## Crystals of four elements: locating a target density

This entry seeks, among 8 crystals of four elements, one with a density of 3.4 g/cm³, within 0.1 g/cm³. The density is calculated for one candidate at a time with PET-OMat-S in UPET 0.3.1.

Below, the candidates appear with their mean atomic mass, which is known in advance.

| candidate | structure | mean atomic mass (u) |
|---|---|---|
| CdCo2SnO6 | R3 | 44 |
| Ga2In2BiAs3 | P3m1 | 100 |
| MgTa2SnO8 | Amm2 | 53 |
| ScAl2B5N8 | Cm | 17 |
| HfTiMoN3 | Imm2 | 61 |
| La2TiFeO6 | Fm-3m | 48 |
| Sc3AlInN5 | Imm2 | 35 |
| ScAl2InN4 | R3m | 34 |

Earlier results for crystals of four elements show that those with a higher mean atomic mass mostly have a higher density. This guides the choice among the candidates. MgTa2SnO8 comes first. Its density is 6.2 g/cm³. Since the result exceeds the target, ScAl2B5N8 follows, its mean atomic mass being lower at 17 u. The result is 3.4 g/cm³. That value meets the target of 3.4 g/cm³, so this crystal is the one looked for.